## Screening of crystals of space group P-62m by Young's modulus

Among 13 crystals of space group P-62m, a crystal with a Young's modulus of 52.1 GPa, within 10.0 GPa, is sought. Calculations with PBEsol in the unnamed code are carried out for one candidate after another. For each candidate, the mean nearest-neighbour distance had already been calculated. These values are collected in the table below.

| candidate | mean nearest-neighbour distance (Å) |
|---|---|
| ZrTi5O6 | 2.0499 |
| NiRu2 | 2.5659 |
| Ca3Ag3AsP2 | 2.7375 |
| Ca3Ag3SbAs2 | 2.8414 |
| ZrTiSi | 2.6483 |
| YMgAg | 2.8958 |
| Zr3Al3NiCu2 | 2.5576 |
| TiPdSi | 2.4972 |
| BaF2 | 2.6388 |
| ScNiGe | 2.5426 |
| Al2Ir | 2.5693 |
| Zr3Al3PdRh2 | 2.6499 |
| TaW2N3 | 2.1901 |

Among crystals of space group P-62m, a larger mean nearest-neighbour distance has mostly been found together with a lower Young's modulus in earlier results, and the selection was guided accordingly. The calculation for the first candidate, TiPdSi, yields 228.2 GPa. A crystal with a larger mean nearest-neighbour distance is required, as the last value is too high. Ca3Ag3SbAs2, whose mean nearest-neighbour distance is 2.8414 Å, yields 98.9 GPa. With the result too high, YMgAg is taken next, as its mean nearest-neighbour distance of 2.8958 Å is larger. It gives 46.4 GPa. The target of 52.1 GPa is met by YMgAg, with 46.4 GPa.